Which of 10 crystals of space group Cmmm comes to a net spin moment per atom of 1.6 μB, within 0.1 μB, was determined through successive PBE calculations in the unnamed code, one candidate per run.

The candidates and their density of states near the Fermi level, as known from earlier calculations, are set out below.

```
candidate  DOS within 0.2 eV of the Fermi level (states/eV per atom)
Fe2Co3Pt                                                         0.9
Ag2Ir3Ru5                                                        1.3
Mn2AlB2                                                          0.5
TiVO4                                                            0.5
VBiSe2O2                                                         0.5
MnFe3                                                            1.0
Fe5Co                                                            0.9
TaRuO4                                                           0.5
FeNi                                                             0.8
MnCo3                                                            1.6
```

The choice was guided by earlier results for crystals of space group Cmmm, in which a higher density of states near the Fermi level usually accompanied a larger net spin moment per atom.

Starting with TaRuO4, the calculation gives a net spin moment per atom of 0.2 μB. The value being too low, the search turns to MnFe3, which has a higher density of states near the Fermi level (1.0 states/eV per atom). Its calculated value is 1.8 μB. The value being too high, the search turns to Fe2Co3Pt, which has a lower density of states near the Fermi level (0.9 states/eV per atom). Its calculated value is 1.9 μB. For Fe2Co3Pt, the value went in the opposite direction to that expected, so the density of states near the Fermi level alone does not determine the outcome. Since the value exceeds the target, the next candidate is FeNi, whose density of states near the Fermi level is lower at 0.8 states/eV per atom. Its result is 1.6 μB. Its result meets the target of 1.6 μB within the tolerance, which identifies it as the crystal sought.